## On the longitudinal speed of sound of crystals of space group I-4m2 and the choice of a crystal with a set value

The question is which of 8 crystals of space group I-4m2 has a longitudinal speed of sound of 3.73 km/s, within 0.10 km/s. The longitudinal speed of sound is calculated with PET-OMAD-S in UPET, one candidate at a time.

The candidates and their mean nearest-neighbour distance, as known from earlier calculations, are set out below.

```
candidate	mean nearest-neighbour distance (Å)
Al3AsP2	2.39
Cd5Se4S	2.60
Ga3AsP2	2.38
SrZnCuGe2	2.66
Cd3TeS2	2.58
In3AsP2	2.57
AlIn6As7	2.60
Al2BAsP2	2.23
```

In earlier results for crystals of space group I-4m2, the longitudinal speed of sound mostly falls as the mean nearest-neighbour distance rises, and this relation guided which candidate came next. The first candidate is Al2BAsP2, whose longitudinal speed of sound comes out as 7.17 km/s. Since the value exceeds the target, the next candidate is Cd5Se4S, whose mean nearest-neighbour distance is larger at 2.60 Å. Its result is 3.63 km/s. The target is reached by Cd5Se4S, whose value is 3.63 km/s.